The exercise asked which of 11 crystals that contain zirconium had a density of states near the Fermi level of 1.117 states/eV per atom, within 0.030 states/eV per atom. The density of states near the Fermi level was calculated with PBEsol in VASP, one candidate at a time.

The table below lists the mean nearest-neighbour distance of each candidate, taken from earlier calculations.

| candidate | mean nearest-neighbour distance (Å) |
|---|---|
| ZrHfN2 (P4/mmm) | 2.26 |
| ZrHfCN (R3m) | 2.28 |
| Zr4C3 (R-3m) | 2.27 |
| ZrNbC2 (P-3m1) | 2.30 |
| ZrMn2 (cubic Laves) | 2.59 |
| ZrVB2 (P4/mmm) | 2.28 |
| ZrNi4Sn (F-43m) | 2.55 |
| ZrCrN2 (P4/mmm) | 2.18 |
| ZrMoC2 (P-6m2) | 2.20 |
| ZrTa2W2C5 (Imm2) | 2.20 |
| ZrTiW2Si4 (Pm) | 2.51 |

Earlier data on crystals that contain zirconium showed a larger mean nearest-neighbour distance mostly paired with a higher density of states near the Fermi level. The next candidate was chosen with this in mind.

The first candidate was Zr4C3, whose density of states near the Fermi level came out as 0.430 states/eV per atom. The value lay below the target, so the search moved to a larger mean nearest-neighbour distance. For ZrMn2, with 2.59 Å, the calculation gave 1.096 states/eV per atom. This crystal fell within the tolerance, so the search was complete after two runs.